This search runs through 10 crystals with the half-Heusler structure to find a band gap of 0.536 eV, allowing 0.020 eV. Calculations with TPSS in VASP are done for one crystal at a time.

For each candidate, the volume per atom is already available from previous calculations.

```
candidate  volume per atom (Å³)
InIrBi                   23.362
InIrP                    18.844
MgAgSn                   22.890
VFeSb                    15.805
LiZnN                     9.780
MgAuSn                   22.635
MgCuSn                   19.792
NbFeSb                   17.274
NbRuSb                   19.582
LiZnAs                   17.337
```

Among crystals with the half-Heusler structure, a larger volume per atom has mostly gone with a smaller band gap in earlier results. The choice of candidates follows this.

1. MgAgSn is calculated first and gives a band gap of 0.000 eV.
2. This is too low, so a crystal with a smaller volume per atom is next: VFeSb, with 15.805 Å³. It gives 0.446 eV.
3. Since the value is too low, the search moves to a smaller volume per atom. LiZnN, with 9.780 Å³, gives 0.543 eV.

The search is complete. This crystal is the one that was looked for.